Goal: a band gap of 0.66 eV, within 0.09 eV, among 13 crystals of space group P-4m2 that contain nitrogen. Candidates are run singly with r2SCAN in the unnamed plane-wave code. The table lists the volume per atom of every candidate, taken from earlier calculations.

```
candidate,volume per atom (Å³)
InAlN2,12.78
AlBN2,8.06
Ga4P3N,17.71
ZrTlCuN2,18.11
MnTlCuN2,16.46
TiTlCuN2,16.46
Al2GaInN4,11.81
In2AsN,21.15
B2AsN,9.54
Ga2PN,15.45
TlCuSnN2,18.10
YGaN2,14.62
Ga2AsN,16.44
```

Earlier results for crystals of space group P-4m2 that contain nitrogen show that those with a larger volume per atom mostly have a smaller band gap. This guides the choice of the next candidate. Ga4P3N is calculated first and gives 0.91 eV. The result is above target. Next is ZrTlCuN2, with a larger volume per atom of 18.11 Å³, giving 0.00 eV. The result is below target. Next is TlCuSnN2, with a smaller volume per atom of 18.10 Å³, giving 0.00 eV. The search rule, applied to the data collected, narrows the required volume per atom to between 17.71 Å³ and 18.10 Å³. None of the candidates still untested lies inside these limits. Ga4P3N came closest, with 0.91 eV. The search is therefore stopped without a crystal that meets the target of 0.66 eV.